**Target band gap among crystals that contain silicon**

Task: find which of 11 crystals that contain silicon has a band gap of 4.86 eV within 0.10 eV, calculating the band gap with optB88-vdW in SIESTA 5.4.2 for one candidate at a time. Earlier calculations give the formation energy of each candidate:

```
candidate     structure  formation energy (eV/atom)
YInSi2O7             C2                     −2.9015
Sc2NbVSi4            Pm                     −0.6078
Y2Si2O7            C2/m                     −3.4596
Ni2SiGe          Pmn2_1                     −0.3203
Ti2WMoSi8          C222                     −0.3403
Si4Ge2SnC3          R3m                      0.1209
SnSiO4            P-3m1                     −1.7023
Ti3NbSi2C2         Pmm2                     −0.3341
Si2GeN4              Pm                     −0.9187
Mg4SiGe2SnN8         P1                     −0.9372
Mg8Si2GeSn       I4/mmm                     −0.2332
```

Guide: for crystals that contain silicon, earlier results show a smaller band gap mostly where the formation energy is higher. First: Sc2NbVSi4, giving 0.00 eV. The result is too low. Y2Si2O7, with the lower formation energy of −3.4596 eV/atom, follows and gives 4.79 eV. So this crystal is the one sought.